**A target mean nearest-neighbour distance among crystals that contain indium**

Among 9 crystals that contain indium, I searched for one whose mean nearest-neighbour distance is 2.233 Å to within 0.020 Å. Each candidate was calculated separately with PBE in VASP.

I list the candidates with their mean atomic mass, which was available before the search.

| candidate | structure | mean atomic mass (u) |
|---|---|---|
| Ga3In3AsP5 | Cm | 65.29 |
| ScIn2Cu3O6 | C2/m | 46.77 |
| La2ScInO6 | P4/mmm | 53.36 |
| Cs2InCuCl6 | Fm-3m | 65.69 |
| In2AsN | Pmn2_1 | 79.64 |
| Zn3InAs2P | P-6m2 | 70.25 |
| RbInSiO4 | P6_3 | 41.77 |
| Al2InBP4 | Pm | 37.94 |
| AlIn4N5 | R-3m | 55.63 |

To choose among the candidates, I rely on earlier results for crystals that contain indium, which show that those with a higher mean atomic mass mostly have a larger mean nearest-neighbour distance.

1. Starting candidate: Ga3In3AsP5, result 2.445 Å.
2. The result is above the target. Next came AlIn4N5, with a lower mean atomic mass of 55.63 u, which gave 2.277 Å.
3. Linear estimate: mean atomic mass of about 53.10 u. Nearest remaining candidate: La2ScInO6, 53.36 u. Result: 2.217 Å.

With this result inside the tolerance, I have found the crystal, after three runs.